## Choosing the biaxial strain in the (0001) plane that gives Ti (hcp) a wanted strain normal to the plane

The question is at which biaxial strain in the (0001) plane the strain normal to the plane of Ti (hcp) reaches -0.986 %, within 0.100 %. Calculations with PET-MAD-S 1.6 in UPET answer it. Runs can be carried out at -1.6, -0.8, +0.8 and +1.6 % and at no other settings.

The first setting tried is +0.8 %. The calculation gives -0.491 %. The current value is too high. From physics, a crystal that is stretched in a plane usually gets thinner across it. The search therefore moves to +1.6 %. This run gives -0.995 %. This value is close enough to -0.986 %. The search ends after two runs. Between the runs, the value would be exactly -0.986 % at about +1.586 %, by interpolation.